Here we search for the volume per atom at which the pressure of Mo (bcc) equals 0.7 GPa to within 0.8 GPa, using revPBE in VASP. Calculations are only available at the following settings: 14.695, 15.333, 15.892, 16.058 and 17.888 Å³.

At 16.058 Å³, the first run gives -0.8 GPa. So far the result is too low. We know that a smaller volume means a higher pressure, and that points the search toward 15.892 Å³. The run with 15.892 Å³ gave 1.1 GPa. That is inside the tolerance for a target of 0.7 GPa, so we stop after two runs. To hit 0.7 GPa exactly, interpolation between the runs points to about 15.927 Å³.